Finding the isotropic strain that gives Nb (bcc) a chosen energy above the undeformed crystal

At what isotropic strain does the energy above the undeformed crystal of Nb (bcc) reach 11 meV/atom, to within 3 meV/atom? We answer this with calculations using r2SCAN in the unnamed plane-wave code. We can carry out runs at +0.5, +1, +1.5, +2, +2.5 and +3 % and at no other settings.

Starting at +3 %, we find 73 meV/atom. So far the value is too high. Physics gives a clear hint here: the energy rises as the crystal is deformed further. Following that hint, we move to +1.5 % and obtain 19 meV/atom. Right direction, not far enough. At +1 %, one step further, the result is 9 meV/atom. This result lies within the tolerance, which completes the search.

For reference, every run from the steps above is collected in the following table, in the order in which it was made.

| strain (%) | energy above the undeformed crystal (meV/atom) |
|---|---|
| 3 | 73 |
| 1.5 | 19 |
| 1 | 9 |